**Tuning the band gap of Zn2GeSnO6 (C2/m) by strain along [001] under uniaxial stress**

The task in this entry is to find the strain along [001] under uniaxial stress at which the band gap of Zn2GeSnO6 (C2/m) comes to 2.444 eV, with a tolerance of 0.007 eV. I use LAK in VASP. Before these calculations I relaxed the crystal structures with a different method, r2SCAN. The available settings are limited to -2, -1, 0, +1 and +2 %. No other settings can be run.

At 0 % the result is 2.368 eV. The value is below the target. A single run does not tell me the direction, so I try −1 % next and get 2.406 eV. Drawing a straight line through the two latest results, I expect the target at roughly −2.0 %. The nearest setting I can use is −2 %. It gives 2.441 eV. The result 2.441 eV at −2 % lies close enough to 2.444 eV, and I stop here, having made three runs.